## Adjustment of pressure to reach a chosen lattice parameter c for ZrCl4 (P2/c)

The question addressed here is at which pressure the lattice parameter c of ZrCl4 (P2/c) equals 5.861 Å to within 0.020 Å. Calculations with PET-MAD-S 1.6+D3(BJ) in UPET are used to answer it. The available runs are restricted to the settings 0, 2, 4 and 8 GPa.

A first calculation at 0 GPa gives 6.247 Å. The last value was too high. Because pressure usually shortens the lattice parameters, the search continued at 2 GPa, where the value is 6.101 Å. The last two results, joined by a straight line, reach the target at roughly 5.3 GPa. At 4 GPa, the nearest available setting, the result is 6.001 Å. A straight line through the last two runs reaches the target at about 6.8 GPa. The nearest available setting is 8 GPa, which gives 5.866 Å. With this result the target of 5.861 Å is met within the tolerance, and the search ends.